# Searching crystals that contain oxygen for a given density

Among 13 crystals that contain oxygen, we look for one with a density within 0.100 g/cm³ of 4.222 g/cm³. Calculations with MACE-MPA-0 in MACE 0.3.16 are run for one candidate at a time.

Below, each candidate is listed with its mean atomic mass, which is known beforehand.

```json
[
  {"candidate": "MgWH2O5 (P-1)", "mean atomic mass (u)": 32},
  {"candidate": "KSrTaNbO6 (F-43m)", "mean atomic mass (u)": 50},
  {"candidate": "RbKNb2O6 (I4mm)", "mean atomic mass (u)": 41},
  {"candidate": "BaTiAl2O6 (I-42m)", "mean atomic mass (u)": 34},
  {"candidate": "CdPdO2 (Pmna)", "mean atomic mass (u)": 63},
  {"candidate": "Co2PdPtO4 (P2/m)", "mean atomic mass (u)": 60},
  {"candidate": "Mg2SeSO2 (R3m)", "mean atomic mass (u)": 32},
  {"candidate": "Sc2TiPbO6 (R32)", "mean atomic mass (u)": 44},
  {"candidate": "ReWMoO9 (P3m1)", "mean atomic mass (u)": 51},
  {"candidate": "BaFeSn2O6 (P4/mmm)", "mean atomic mass (u)": 53},
  {"candidate": "Ba2Ca2Hf3TiO12 (P-4)", "mean atomic mass (u)": 57},
  {"candidate": "Sr2NiTeO6 (Immm)", "mean atomic mass (u)": 46},
  {"candidate": "CaNiO2 (P4/mmm)", "mean atomic mass (u)": 33}
]
```

The choice is guided by earlier results for crystals that contain oxygen, in which a higher mean atomic mass mostly comes with a higher density.

For the first candidate, BaTiAl2O6, the calculation gives 5.013 g/cm³. Too high. A lower mean atomic mass should help, so the next candidate is MgWH2O5, with a mean atomic mass of 32 u. It gives 4.271 g/cm³. No further crystals need to be checked, since this one is within the tolerance of the target.